In this example we have 11 crystals that contain oxygen and want to find one whose effective electron mass is 0.366 mₑ, within 0.060 mₑ. The effective electron mass is calculated for one candidate at a time, using PBEsol in SIESTA 5.4.2. The geometry of each crystal was taken from a previous relaxation, which used r2SCAN as its method.

For each candidate we also know the band gap from previous calculations. These values are collected in the following table.

```
candidate             structure  band gap (eV)
K2NbSbO6                   Pmm2            0.4
ZrTiO4                     P2/c            3.0
TlSbO3                      R-3            1.0
BaZrAl2O6                P4/mmm            1.6
BaSnO3         cubic perovskite            0.5
NaLiHf4Bi2O12                Pm            3.4
LiInSnO4                 Pmc2_1            1.9
Ta2O5                        Cm            3.0
La2ScAlO6                  C2/m            3.9
Sr2Zr3SnO9               P4/mmm            2.7
Hf2SnO6                    Immm            1.9
```

A helpful pattern comes from earlier results for crystals that contain oxygen: when the band gap is larger, the effective electron mass is mostly larger too. We use this to decide where to look.

The first candidate is ZrTiO4, and the calculation gives an effective electron mass of 1.832 mₑ. Since the result is too high, the next candidate should have a smaller band gap. BaSnO3, at 0.5 eV, gives 0.123 mₑ. From a linear estimate based on the last two results, the target lies at a band gap of about 0.9 eV. Among those left, TlSbO3 is nearest (1.0 eV) and gives 0.668 mₑ. This is where the search finishes, and it finishes without finding the crystal we wanted. From what we have learned so far, and following the rule behind the search, its band gap ought to fall between 0.5 eV and 1.0 eV. None of the remaining candidates has a band gap in that interval, so no further runs are needed. For reference, the best result came from BaSnO3, at 0.123 mₑ.